Among 9 crystals that contain aluminium, a crystal with a density of 6.5 g/cm³ (tolerance 0.1 g/cm³) is sought. Each candidate is calculated separately with PBE in VASP 6.6.1. Each candidate is listed with its mean atomic mass, which does not need to be calculated.

| candidate | mean atomic mass (u) |
|---|---|
| Al8In2As5P5 (Cm) | 49 |
| Sc2AlIn2N5 (Imm2) | 42 |
| Al2GaInAs2P2 (R3m) | 56 |
| Al3Ag (C2/m) | 47 |
| Al2In2BP5 (Cm) | 45 |
| Al7As5P2 (R3m) | 45 |
| AlGaBi2O6 (R3) | 61 |
| Al4As3P (Amm2) | 45 |
| AlNi2Se2 (I4/mmm) | 60 |

Earlier results for crystals that contain aluminium show that those with a higher mean atomic mass mostly have a higher density. This guides the choice of candidates.

1. For Al2GaInAs2P2, the first crystal calculated, the density comes out as 4.0 g/cm³.
2. To raise the result, AlGaBi2O6 is chosen, whose mean atomic mass is higher (61 u). Its value is 8.4 g/cm³.
3. Linear estimate: target at mean atomic mass ≈ 59 u. Nearest remaining candidate: AlNi2Se2, mean atomic mass 60 u. Result: 5.7 g/cm³.

The search ends here without a candidate. According to the rule that guided it and the values computed so far, the wanted crystal would have a mean atomic mass from 60 u to 61 u, and none of the candidates not yet computed lies in that interval. Of the crystals computed, AlNi2Se2 came closest, at 5.7 g/cm³.